# A wanted minimum direct gap among crystals of space group P3m1

Question: which of 13 crystals of space group P3m1 reaches a minimum direct gap of 2.032 eV, within 0.100 eV? Candidates are taken one by one and calculated with PBE in FLEUR. Structural relaxation was done first, with PBEsol, and the calculations here were run on the resulting structures.

Below, the candidates are listed with their known mean atomic masses.

```
candidate,mean atomic mass (u)
Zn6BeHgS8,54
ScAl2N3,23
Pb3TeSeS,143
ScBiO3,60
LuYO3,62
Mg2ZnCdS4,44
Li3Ag3I5Br,88
AlAgS2,50
Mg2ZnCdO4,36
Mg2ZnCdSe4,68
Cd2HgSeS2,95
SiC5,15
Sc2AlGaN4,30
```

In previous results for crystals of space group P3m1, the minimum direct gap is mostly smaller when the mean atomic mass is higher. That trend guides which candidate to try.

The search begins with Sc2AlGaN4, whose minimum direct gap is 2.868 eV. Since the value lies above the target, we take Zn6BeHgS8, whose mean atomic mass is higher at 54 u. Its result is 1.315 eV. Through the last two results a straight line suggests a mean atomic mass near 43 u. Mg2ZnCdS4, at 44 u, is the nearest of the remaining candidates and gives 2.014 eV. So this crystal meets the target 2.032 eV, and no further candidates need to be checked.